Screening crystals that contain strontium for a chosen value of maximum atomic spin moment

Using r2SCAN in GPAW 26.7.0, we calculate the maximum atomic spin moment of 11 crystals that contain strontium one at a time until one reaches 1.71 μB, within 0.10 μB.

For reference, the table lists the volume per atom of each candidate, taken from earlier calculations.

<table>
<tr><th>candidate</th><th>structure</th><th>volume per atom (Å³)</th></tr>
<tr><td>Sr2MnWO6</td><td>Fm-3m</td><td>13.06</td></tr>
<tr><td>Sr2RuSnO6</td><td>I4/m</td><td>12.78</td></tr>
<tr><td>SrMnSbF</td><td>P4/nmm</td><td>22.18</td></tr>
<tr><td>SrMnCuAs2</td><td>I-4m2</td><td>20.69</td></tr>
<tr><td>SrCaRu2O6</td><td>Imm2</td><td>11.79</td></tr>
<tr><td>Sr2HfRuO6</td><td>C2/m</td><td>12.90</td></tr>
<tr><td>Sr2RuPbO6</td><td>I4/m</td><td>13.72</td></tr>
<tr><td>SrMnSn</td><td>P4/nmm</td><td>28.01</td></tr>
<tr><td>SrRuO3</td><td>I4/mcm</td><td>12.12</td></tr>
<tr><td>Sr2MnO4</td><td>I4/mmm</td><td>12.88</td></tr>
<tr><td>Sr2NiWO6</td><td>Fm-3m</td><td>12.26</td></tr>
</table>

To decide which candidate to try, we rely on earlier results for crystals that contain strontium, in which those with a larger volume per atom mostly also have a larger maximum atomic spin moment.

We start with SrMnSbF and obtain a maximum atomic spin moment of 3.99 μB. The result is too high, so we pick SrRuO3, which has a smaller volume per atom of 12.12 Å³. Its calculation gives 1.45 μB. Taking the last two results as points on a straight line places the target at a volume per atom near 13.15 Å³. With 13.06 Å³, Sr2MnWO6 is the nearest remaining candidate. It gives 4.36 μB. The value is too high. A smaller volume per atom should help, so we take Sr2NiWO6, whose volume per atom is 12.26 Å³, and obtain 1.71 μB. This crystal satisfies the target of 1.71 μB, which ends the search.